**Identification of a crystal with a given minimum direct gap among crystals of space group Cmcm**

One of 10 crystals of space group Cmcm is to be identified whose minimum direct gap comes to 2.316 eV, within 0.200 eV. The candidates are calculated in turn with LDA in VASP. The crystal structures had previously been relaxed with r2SCAN.

The mean atomic mass of each candidate is already known and is listed in the following table.

```
candidate  mean atomic mass (u)
BaSO4                      38.9
CaSO4                      22.7
CdSO4                      34.7
NaMgF3                     20.9
Y2HfO5                     54.5
SrO2                       39.9
BiPO4                      50.7
MgSO4                      20.1
CsAgCl2                    77.9
InI                       120.9
```

In earlier results for crystals of space group Cmcm, the mean atomic mass and the minimum direct gap mostly move in opposite directions, a higher mean atomic mass corresponding to a smaller minimum direct gap. This trend directs the search.

The first calculation, for InI, yields a minimum direct gap of 1.233 eV. The value lies below the target. Choosing a lower mean atomic mass, the next candidate is CsAgCl2 at 77.9 u, giving 2.425 eV. Since this crystal matches the target of 2.316 eV, the search concludes with it.